At what biaxial strain in the (001) plane does the volume per atom of Hg4TeS3 (I-42m) come to 27.53 Å³, within 0.04 Å³? To find out, we ran Stillinger-Weber calculations in LAMMPS at several settings. Because runs can only be done at -1.2, 0, +1.2 and +2.4 %, the question has to be settled at one of these settings.

At 0 %, the first calculation yields 27.04 Å³. Our current value is too low. Physics points the way here: stretching a crystal usually gives it more volume. Following that, we moved to +2.4 % and obtained 27.51 Å³. That is close enough to the target of 27.53 Å³, and no further runs are needed.